Runs with PBEsol in VASP were used to locate the strain along [0001] under uniaxial stress at which the isotopically pure lattice thermal conductivity at 300 K of GaN (wurtzite) equals 311 W/(m K) to within 1 W/(m K). Runs are restricted to the following settings: -3, -2, -1 and 0 %.

The first run, at 0 %, gives 302 W/(m K). The first result, taken at the outermost setting, was under the target. The search can only move one way from there, so -1 % followed, giving 311 W/(m K). That is within the tolerance, so the search stops here.